Pressure at which Nb (bcc) attains the wanted lattice parameter a

For Nb (bcc), the pressure giving a lattice parameter a of 3.244 Å within 0.006 Å is located with PET-MAD-S 1.6 calculations in UPET. Runs are restricted to 0, 4, 8 and 16 GPa, and no other settings can be used.

At 0 GPa, a value of 3.316 Å is obtained.

It is known that pressure usually shortens the lattice parameters. With the current value too high, 4 GPa was therefore chosen next, and 3.276 Å was obtained.

A straight line through the last two runs reaches the target at about 7.2 GPa. The nearest available setting is 8 GPa, which gives 3.241 Å.

Since the target is reached within the tolerance, the search is complete.